The target is a surface energy of 0.5 J/m², with a tolerance of 0.1 J/m², among 12 films that contain phosphorus. Each candidate is calculated separately with LDA in CP2K.

Earlier calculations already provide the mean nearest-neighbour distance of all candidates:

| candidate | crystal structure | film | mean nearest-neighbour distance (Å) |
|---|---|---|---|
| GaIn2P3(010) | Imm2 | 12.1 Å | 2.409 |
| In3SbAsP(100) | Imm2 | 4.3 Å | 2.558 |
| Al3AsP2(100) | Pmn2_1 | 7.9 Å | 2.335 |
| AlP(10-10) | wurtzite | 6.7 Å | 2.285 |
| Ga2SbP(11-20) | P3m1 | 4.1 Å | 2.350 |
| MoP(11-20) | WC type | 4.8 Å | 2.390 |
| Al2GaAs2P(010) | Imm2 | 17.8 Å | 2.374 |
| AlGaSbP(11-20) | R3m | 8.2 Å | 2.406 |
| CaCo2P2(100) | I4/mmm | 5.7 Å | 2.265 |
| CaGeBP(100) | P4/nmm | 6.0 Å | 2.195 |
| LaNi2P2(100) | I4/mmm | 8.0 Å | 2.319 |
| BP(110) | zinc blende | 4.8 Å | 1.909 |

In earlier results for films that contain phosphorus, the mean nearest-neighbour distance and the surface energy mostly move in opposite directions. A larger mean nearest-neighbour distance therefore points to a lower surface energy, and that guides the choice.

1. I started with BP(110) and got a surface energy of 2.4 J/m².
2. Too high. The next candidate is LaNi2P2(100), whose mean nearest-neighbour distance is larger at 2.319 Å, and it gives 1.6 J/m².
3. That is too high, so the next pick has a larger mean nearest-neighbour distance: In3SbAsP(100), with 2.558 Å. It gives 0.5 J/m².

That is within the tolerance, so this crystal is the one being looked for.